Selecting from crystals that contain indium by formation energy

Goal: among 11 crystals that contain indium, find one with a formation energy of −1.194 eV/atom within 0.050 eV/atom. Each candidate is calculated in turn with PBEsol using VASP 6.6.1. The volume per atom of each candidate is known from earlier calculations, as listed below.

| candidate | structure | volume per atom (Å³) |
|---|---|---|
| Al3GaIn2As3N3 | Cm | 17.9 |
| InAgSO | R3m | 16.0 |
| YbIn2Sb2 | P-3m1 | 29.9 |
| Y2GaInS6 | P-6m2 | 23.2 |
| InSbTe2S | Pm | 28.8 |
| InWO2 | R-3m | 13.1 |
| ZrInCdNi2 | Cmmm | 16.6 |
| K3NaAl2In2 | P-4m2 | 27.1 |
| AlInB2Sb4 | P222 | 20.6 |
| In7Sn | P-6m2 | 25.9 |
| SrCrInO4 | I4mm | 12.2 |

The choice is guided by earlier results for crystals that contain indium: where the volume per atom is larger, the formation energy is mostly higher too.

First up: InAgSO, with a formation energy of −0.608 eV/atom.

Since the result exceeds the target, SrCrInO4 follows, with a smaller volume per atom of 12.2 Å³, and yields −2.007 eV/atom.

From the last two results, a straight line points to a volume per atom near 14.4 Å³. Running InWO2, at 13.1 Å³, gives −1.190 eV/atom.

This crystal is the one sought, matching −1.194 eV/atom. The search ends after three runs.